This record addresses the following question: at which biaxial strain in the (11-20) plane does the volume per atom of SiGe2Pb (R3m) reach 25.515 Å³, within 0.050 Å³? The answer is determined by calculations with PET-OMAD-S in UPET 0.3.1. Results exist for the settings -3, -2, -1 and 0 % only. Intermediate settings were not computed.

The run at -3 %, the first of the series, gives 25.171 Å³. As stretching a crystal usually gives it more volume, and the value obtained so far was too low, the search continued with -2 %. The result was 25.487 Å³. This value lies within the tolerance of the target, and the search stops after two runs.